The question for Mn5Si3 (P6_3/mcm) is at which strain along [11-20] under uniaxial stress its volume per atom reaches 10.64 Å³, within 0.01 Å³. We answer it with LDA calculations in CP2K. For this study, runs are limited to -1, 0, +1 and +2 %, with nothing in between.

We start at −1 % and get 10.48 Å³. So far the result is too low. We know that stretching a crystal usually gives it more volume, so that points to 0 % as the next setting. It gives 10.53 Å³. A straight line through the last two runs reaches the target at about +2.2 %. The nearest available setting is +2 %, which gives 10.64 Å³. Good enough: it is inside the tolerance band around 10.64 Å³, so no further runs are needed.

All of the runs mentioned so far are summarised below, in the sequence in which they were made.

\begin{tabular}{lr}
\hline
strain (\%) & volume per atom (Å³) \\
\hline
-1 & 10.48 \\
0 & 10.53 \\
2 & 10.64 \\
\hline
\end{tabular}